The question addressed was at which biaxial strain in the (0001) plane the minimum direct gap of Ba2LaSbO6 (R-3) attains 5.01 eV, within 0.02 eV. It was answered by r2SCAN calculations performed with the unnamed plane-wave code. The accessible settings are restricted to -2, -1, 0, +1 and +2 %, and no runs are possible at any other value.

The first run, at +2 %, gave 4.70 eV. A value below the target was obtained in the first run, which used a setting at one end of the range. The search is therefore continued on the one remaining side, with 0 %. The result is 4.91 eV. Drawing a straight line through the last two points yields about −1.0 % for the target. The next run was therefore performed at −1 %, giving 5.01 eV. The target of 5.01 eV is thus met within the tolerance, and the search is ended after three runs.